**Dependence of the density of Ag2GeO2 (C2/c) on strain along [001] under uniaxial stress**

For Ag2GeO2 (C2/c), the strain along [001] under uniaxial stress is varied until the density lies within 0.007 g/cm³ of 6.939 g/cm³. The density at each setting is calculated with PBEsol in VASP. Runs are available only at 0, +1, +2 and +3 %.

Run 1 at +1 %: 7.033 g/cm³. Because stretching a crystal usually lowers its density, a value that is too high calls for a move toward +2 %. That run gives 6.987 g/cm³. From the last two runs, a straight line places the target at roughly +3.0 %, so the nearest available setting, +3 %, is run next and gives 6.941 g/cm³. The result matches the target of 6.939 g/cm³ within the tolerance, so the search stops after three runs.